Candidate search for a given transverse speed of sound among crystals of four elements

Among 12 crystals of four elements, one with a transverse speed of sound of 1.034 km/s ± 0.090 km/s is sought. Each candidate is calculated in turn, using PET-OMat-S in UPET 0.3.1. Earlier calculations give the following values of mean nearest-neighbour distance for the candidates.

\begin{tabular}{lrr}
\hline
candidate & structure & mean nearest-neighbour distance (Å) \\
\hline
LiInPtPb & F-43m & 2.9599 \\
Al3In2Sb4P & R3m & 2.6426 \\
NaScZn4P4 & P2/m & 2.4729 \\
TiNbCrN3 & P-3m1 & 2.1059 \\
AlGa2In2N5 & I-4m2 & 2.0043 \\
ZnCd3Te3Se & R3m & 2.7310 \\
Mg2ZnCdS4 & P3m1 & 2.4406 \\
TaMnAlNi & F-43m & 2.5909 \\
AlGaIn2N4 & P-42m & 1.9981 \\
ZnCuTeS & R3m & 2.3746 \\
Ga3SbAsP & Imm2 & 2.4953 \\
ScMnCoMo & P4mm & 2.5864 \\
\hline
\end{tabular}

Earlier results for crystals of four elements show that those with a larger mean nearest-neighbour distance mostly have a lower transverse speed of sound. This guides the choice of candidates.

First candidate: NaScZn4P4. Its transverse speed of sound is 3.247 km/s. Too high. Next is ZnCd3Te3Se, with the larger mean nearest-neighbour distance of 2.7310 Å, giving 1.660 km/s. Above target. LiInPtPb, whose mean nearest-neighbour distance is larger at 2.9599 Å, gives 0.982 km/s. This crystal matches the target of 1.034 km/s. The search ends after three runs.